This search looks for a crystal with a change in volume per atom of -0.751 %, within 0.060 %, among 13 scandium-doped crystals. Each candidate in turn gets a GFN1-xTB calculation in tblite 0.8.0. From earlier calculations, the distance to the site's neighbours of every candidate is already known:

```
candidate  crystal structure                      defect  mean distance to neighbours (Å)
Rh                       fcc  Sc-doped, cell of 27 atoms                             2.72
NbMoS4                 P-6m2  Sc-doped, cell of 24 atoms                             2.48
TiC                rock salt  Sc-doped, cell of 32 atoms                             2.21
W3MoS8                 P-6m2  Sc-doped, cell of 48 atoms                             2.43
NbWMo2S8                P3m1  Sc-doped, cell of 36 atoms                             2.47
Si4SnC5                 P3m1  Sc-doped, cell of 40 atoms                             2.05
TiMoSe2S2              P-6m2  Sc-doped, cell of 24 atoms                             2.46
TiS2                I4_1/amd  Sc-doped, cell of 24 atoms                             2.43
WMoSe2S2               P-6m2  Sc-doped, cell of 24 atoms                             2.47
Ti8C5                   R-3m  Sc-doped, cell of 26 atoms                             2.32
Nb                       bcc  Sc-doped, cell of 32 atoms                             3.01
Ti                       hcp  Sc-doped, cell of 36 atoms                             2.97
TiVC2                 P4/mmm  Sc-doped, cell of 32 atoms                             2.14
```

The search draws on earlier results for scandium-doped crystals, which show that a larger distance to the site's neighbours mostly comes with a larger change in volume per atom.

The search begins with Sc-doped Ti8C5. Its change in volume per atom comes out at -0.036 %.

The result lies above the target. We move to a smaller distance to the site's neighbours and take Sc-doped Si4SnC5 (2.05 Å), which yields -1.534 %.

The last two results suggest, by a linear estimate, a distance to the site's neighbours of about 2.19 Å, so the next candidate is Sc-doped TiC (2.21 Å). Its result is 0.218 %.

From a straight line through the two latest points, the target lies at a distance to the site's neighbours of about 2.12 Å. Among the rest, Sc-doped TiVC2 with 2.14 Å is closest. It returns -0.722 %.

This meets the target of -0.751 %, and the search stops after four runs.